Using PBE in Quantum ESPRESSO 7.5, we seek the biaxial strain in the (100) plane for which the band gap of Li2AgAuPd2O4 (Pmm2) comes to 0.23 eV, allowing a tolerance of 0.01 eV. Only the settings -1, 0, +1 and +2 % were available for the calculations, and any answer must be drawn from them.

The first run, at 0 %, gives 0.27 eV.

This is too high, and a single run does not show which way to go, so a second run is made at +1 %. It gives 0.23 eV. That is close enough to the target of 0.23 eV, and the search is complete after two runs.